# Tuning the density of HfTi2WSi4 (Pm) through the strain along [010] under uniaxial stress

The target for HfTi2WSi4 (Pm) is a density of 7.97 g/cm³, within 0.01 g/cm³. The setting to find is the strain along [010] under uniaxial stress, and PET-OMAD-S calculations in UPET 0.3.1 are used for it. The available settings are -1, 0, +1 and +2 %, and no others.

A first run at +1 % comes out at 7.94 g/cm³.

We are too low at the moment. Since stretching a crystal usually lowers its density, 0 % is the sensible next step. It comes out at 7.97 g/cm³.

That matches 7.97 g/cm³ within the tolerance, so no more runs are needed.